The question here is which share of Ge replaced by Si brings the density of Ge (diamond) to 3.9 g/cm³, with a tolerance of 0.1 g/cm³. The runs were done with MACE-MPA-0 in MACE. The set of possible settings is limited to 0, 25, 50, 75 and 100 %.

We start at 100 % and obtain 2.3 g/cm³. An extreme setting was used first, and the result was too low. The remaining candidates all lie on one side of it. Next is 75 %, with a result of 3.1 g/cm³.

A linear estimate from the last two runs puts the target near 50 %. We run at 50 %, the closest setting available, and get 3.9 g/cm³. That is within the tolerance, which ends the search after three runs.